## Al2Ir (antifluorite): adjusting strain along [111] under uniaxial stress to reach a wanted density

We want to find the strain along [111] under uniaxial stress at which Al2Ir (antifluorite) has a density of 8.335 g/cm³, within 0.005 g/cm³. The runs are done with LDA, using SIESTA. The calculations are limited to a fixed set of settings, namely -2, -1, 0, +1 and +2 %, and no values in between are available.

Starting at +2 %, we find 8.263 g/cm³. The value so far is too low. Since stretching a crystal usually lowers its density, the next setting should lie on the side this indicates, and so we take 0 %, which gives 8.311 g/cm³. A straight line through the last two runs reaches the target at about -1.0 %. The nearest available setting is -1 %, and it gives 8.335 g/cm³. This is within the tolerance, and the search is complete after three runs.

It helps to have the runs side by side, so here they are in the order in which they were performed.

| strain (%) | density (g/cm³) |
|---|---|
| 2 | 8.263 |
| 0 | 8.311 |
| -1 | 8.335 |